Which of the crystals of space group P-6m2 that contain oxygen has the wanted density

Which of 11 crystals of space group P-6m2 that contain oxygen has a density of 5.3 g/cm³, within 0.1 g/cm³? The density is calculated with SevenNet-0 in SevenNet 0.13.0, one candidate at a time. The mean atomic mass of each candidate is known in advance, as the table shows:

```
candidate,mean atomic mass (u)
Tl2AgAuO4,97.20
Y2Te2O,89.80
In2CdSnO6,55.68
Mg5HgO6,34.84
La2ScAlO6,44.58
Sc2GaInO6,37.04
LuSc2AlO6,38.79
BaCaO2,52.35
Sc2AlGaO6,28.26
HfSiO4,45.10
Mg2ZnO3,27.00
```

In earlier results for crystals of space group P-6m2 that contain oxygen, those with a higher mean atomic mass mostly had a higher density. This rule shapes which candidate comes next.

1. The search opens with Mg5HgO6. Its density is 4.5 g/cm³.
2. The result is too low. The next pick is HfSiO4, with a higher mean atomic mass of 45.10 u. It returns 3.2 g/cm³.
3. Against expectation, the result for HfSiO4 drifts away from the target. So the mean atomic mass is only part of the picture. The search carries on. Since the result was below the target, I moved to a higher mean atomic mass and tried Y2Te2O (89.80 u), which gave 5.3 g/cm³.

This crystal is the one the search was looking for.